Using PBEsol in the unnamed plane-wave code, the strain along [0001] under uniaxial stress is varied until the density of Li2Mg4CoAu (R-3m) lies within 0.01 g/cm³ of 4.73 g/cm³. The available settings were limited to -2.4, -1.2, 0, +1.2 and +2.4 %.

The search begins at 0 %, with a result of 4.66 g/cm³.

It is known that stretching a crystal usually lowers its density. With the current value too low, this points to −1.2 %, and the result there is 4.70 g/cm³.

Linear estimation from the last two runs gives about −2.1 %. At −2.4 %, the closest setting available, the result is 4.73 g/cm³.

This is within the tolerance, and the search ends after three runs.